To find a crystal with a density of states near the Fermi level of 1.077 states/eV per atom (tolerance 0.040 states/eV per atom) among 9 crystals of space group Imma, we calculated candidates individually with LDA in SIESTA 5.4.2.

Values of the mean nearest-neighbour distance from earlier calculations are available for all candidates and are collected in the table below.

| candidate | mean nearest-neighbour distance (Å) |
|---|---|
| Ge4C | 2.26 |
| AlCuAg | 2.54 |
| Si4C | 2.15 |
| AlCuPt | 2.47 |
| AlCuW | 2.51 |
| ZrVW | 2.75 |
| AlCuIr | 2.44 |
| HfVW | 2.73 |
| TiVW | 2.65 |

Among crystals of space group Imma, a larger mean nearest-neighbour distance has mostly gone with a higher density of states near the Fermi level in earlier results. The search was guided by this relation.

Starting with AlCuIr, we obtain a density of states near the Fermi level of 0.424 states/eV per atom. Next, ZrVW was chosen for its larger mean nearest-neighbour distance of 2.75 Å, since the previous value was too low. It yields 1.079 states/eV per atom. No other candidates were needed, because this crystal meets the target of 1.077 states/eV per atom within the tolerance.